At which biaxial strain in the (0001) plane does the strain normal to the plane of Zn2CdS3 (P3m1) reach 1.1 %, within 0.1 %? This is answered by calculations with PBEsol in VASP 6.6.1. Only the settings -1.6, -0.8, +0.8 and +1.6 % can be computed.

The search starts at +0.8 %. The result there is -0.6 %. The value so far is too low. Since a crystal that is stretched in a plane usually gets thinner across it, the next setting is -1.6 %, which gives 1.1 %. Since this value is within the tolerance, no further run is needed. In total, the search took two runs.